**Selection among crystals that contain tin by minimum direct gap**

A crystal is sought among 11 crystals that contain tin whose minimum direct gap lies within 0.08 eV of 1.18 eV. The candidates are calculated in turn with LDA, run in Quantum ESPRESSO.

For each candidate, the table lists the formation energy obtained in earlier calculations.

```
candidate             formation energy (eV/atom)
Hf2SiSnO8 (I-4m2)                        −3.1334
ZrTiSn2O6 (P4mm)                         −2.6749
VCoSn (half-Heusler)                     −0.2049
KLaSn2O6 (P4/mmm)                        −2.4788
SrCaSn2O6 (P4/mmm)                       −2.4892
Si2Ge3SnN8 (Pm)                          −0.5834
SiSnC3 (R3m)                              0.7760
MgSn2Br6 (P-31m)                         −1.2313
Ti3SnC4 (P-43m)                           0.1587
SnC (wurtzite)                            0.7820
GeSn5N8 (Pm)                              0.0000
```

For crystals that contain tin, earlier results suggest that a higher formation energy usually comes with a smaller minimum direct gap, so the choice follows that trend.

The first candidate is ZrTiSn2O6. Its minimum direct gap comes out as 1.62 eV. The result is above the target. The next candidate should have a higher formation energy, and KLaSn2O6 (formation energy −2.4788 eV/atom) gives 2.30 eV. Against the rule of thumb, KLaSn2O6 lies further from the target than the previous candidate. Factors other than the formation energy also play a part. The search continues. A candidate with a higher formation energy should bring the value down. The next one is Si2Ge3SnN8, whose formation energy is −0.5834 eV/atom, and it gives 2.43 eV. The result for Si2Ge3SnN8 does not follow the rule of thumb, since it is further from the target. The formation energy is only part of the picture, and the search goes on. Since the value exceeds the target, we turn to a crystal with a higher formation energy, SnC (0.7820 eV/atom). Its result is 1.15 eV. Its result lies within the tolerance, so this is the crystal that was looked for.